I want the pressure at which Ge3Te2Se (C2/m) has a minimum direct gap of 0.24 eV, to within 0.01 eV. To find it, I run HSE03 calculations in VASP 6.6.1. I did not relax the structures again, as this had been done beforehand with r2SCAN. The settings available to me are 0, 1, 2, 3 and 4 GPa, and nothing in between.

My first calculation is at 0 GPa, and the result is 0.42 eV. Starting from the extreme setting gave a value that is too high, so I move inward to 2 GPa. The result is 0.30 eV.

From the last two points, a straight line gives roughly 3.0 GPa. The closest setting I can use is 3 GPa, and it gives 0.24 eV. This satisfies the tolerance, so no further run is needed.